**Si3GeC2 (Cm): pressure required for a target lattice parameter b**

Runs with PBEsol in VASP are used to locate the pressure at which the lattice parameter b of Si3GeC2 (Cm) equals 2.885 Å, within 0.010 Å. The calculations can be done at 0, 3, 6 and 9 GPa and at no other settings.

At 0 GPa the first run gives 3.315 Å.

Current value: too high. Since pressure usually shortens the lattice parameters, the next setting is 6 GPa. Result: 2.866 Å.

The results at 0 GPa and 6 GPa enclose the target. At 3 GPa, in between, the value is 2.891 Å.

That meets the target 2.885 Å within tolerance. Search stopped after three runs.